The task was to find which of 9 crystals of space group I-42m had a band gap of 3.011 eV, within 0.100 eV. The band gap was calculated with HSE06 in VASP 6.6.1 for one candidate at a time. The crystal structures used here had been relaxed beforehand with LDA. The table below gives the mean atomic mass of every candidate, which was known before the search.

```
candidate   mean atomic mass (u)
Li3PSe4                     46.0
SrCaTi2O6                   31.9
Li3PS4                      22.5
Au2HgSiTe4                 141.6
BaCaTi2O6                   36.9
In4As3P                     89.4
BaCaHf2O6                   63.0
CaTi2PbO6                   43.9
Ag2HgSiTe4                 119.4
```

The choice was guided by earlier results for crystals of space group I-42m, in which a higher mean atomic mass was mostly found together with a smaller band gap.

First, BaCaTi2O6 was calculated, giving a band gap of 3.541 eV. To bring the value down, a candidate with a higher mean atomic mass was needed. The choice was Li3PSe4, at 46.0 u, and its result was 2.893 eV. A linear estimate based on the last two results gave a mean atomic mass of about 44.3 u. The closest remaining candidate, CaTi2PbO6 at 43.9 u, gave 2.965 eV. This crystal was therefore the one sought, found after three runs.